The task is to find, among 10 crystals of space group P-4m2, one with a minimum direct gap of 0.633 eV within 0.050 eV. Each candidate is calculated in turn with SCAN in VASP. Known in advance is the mean atomic mass of every candidate:

```
candidate,mean atomic mass (u)
Si7Sn,39
AlGaIn2Sb4,102
ZrHfSe4,98
AlGaIn2N4,48
AlGaIn2As4,78
ScGaN2,36
B2SbAs,55
AlGaIn2P4,56
GeC3,27
Al3GaSb4,80
```

Earlier results for crystals of space group P-4m2 show that those with a higher mean atomic mass mostly have a smaller minimum direct gap. This guides the choice of the next candidate. The search begins with GeC3, which gives 1.766 eV. That is too high, so a crystal with a higher mean atomic mass comes next: AlGaIn2P4, with a mean atomic mass of 56 u. It gives 1.701 eV. Too high. Next is Al3GaSb4, chosen for its higher mean atomic mass of 80 u, and it gives 1.037 eV. A straight line through the last two results puts the target at a mean atomic mass of about 95 u. Of the crystals left, ZrHfSe4 comes nearest (98 u) and gives 0.638 eV. The search therefore ends here, after four runs, with the crystal that reaches 0.633 eV.